To find out which thickness of a film with (0001) faces brought the mean nearest-neighbour distance of Ti (hcp) to 2.8999 Å (within 0.0005 Å), I did a series of calculations in LAMMPS with MEAM. The calculations could only be run at 6.9, 9.2, 11.5 and 13.8 Å.

Starting at 6.9 Å, I got 2.9092 Å. The result from the first run, made at an end setting, was too high. Because no setting existed past that end, the search could only continue in one direction, and 11.5 Å gave 2.9010 Å.

That moved in the right direction but fell short, so I went further, to 13.8 Å, which gave 2.8998 Å. Since that was close enough to 2.8999 Å, no further runs were needed.

All runs mentioned so far are collected below in the order they were carried out.

| thickness (Å) | mean nearest-neighbour distance (Å) |
|---|---|
| 6.9 | 2.9092 |
| 11.5 | 2.9010 |
| 13.8 | 2.8998 |